The aim is to find, among 15 crystals of two elements, a crystal whose c-axis thermal expansion coefficient at 300 K is 18 ×10⁻⁶/K within 1 ×10⁻⁶/K. We use PBEsol in VASP and calculate one candidate at a time.

Earlier calculations give the Debye temperature for every candidate, as listed here.

| candidate | structure | elastic Debye temperature (K) |
|---|---|---|
| WSi | WC type | 424.9 |
| LiMg | WC type | 330.6 |
| CdPt | WC type | 241.0 |
| RhBi | NiAs type | 238.3 |
| CdPt | P4/mmm | 253.5 |
| K3As | P6_3/mmc | 177.7 |
| BeTe | wurtzite | 329.8 |
| InAu2 | I4/mmm | 142.9 |
| InP | wurtzite | 292.6 |
| NiSb | NiAs type | 328.1 |
| ZnTe | wurtzite | 222.8 |
| WP | WC type | 476.1 |
| SiC | P-6m2 | 1064.2 |
| CdSe | NiAs type | 164.1 |
| AlN | R3m | 918.7 |

Among crystals of two elements, a higher Debye temperature has in earlier results mostly gone with a smaller c-axis thermal expansion coefficient at 300 K, and we use this to pick the next candidate. The search begins with CdPt (WC type). Its calculated c-axis thermal expansion coefficient at 300 K is 9 ×10⁻⁶/K. Too low, so we pick a lower Debye temperature. For InAu2, with 142.9 K, we get 18 ×10⁻⁶/K. The search ends here, since this crystal is the one sought.